**Biaxial strain in the (001) plane as a handle on the minimum direct gap of SiGe7 (P-4m2)**

We look for the biaxial strain in the (001) plane at which SiGe7 (P-4m2) has a minimum direct gap of 0.80 eV, within 0.01 eV, using r2SCAN in VASP 6.6.1. Keep in mind that runs can be done only at -2.4, -1.6, -0.8 and 0 %.

At 0 %, the first result is 0.74 eV.

An extreme setting was used first, and the result was too low. The remaining candidates all lie on one side of it. Next is -0.8 %, with a result of 0.80 eV. This meets the target of 0.80 eV within the tolerance, so no further runs are needed. In total the search took two runs.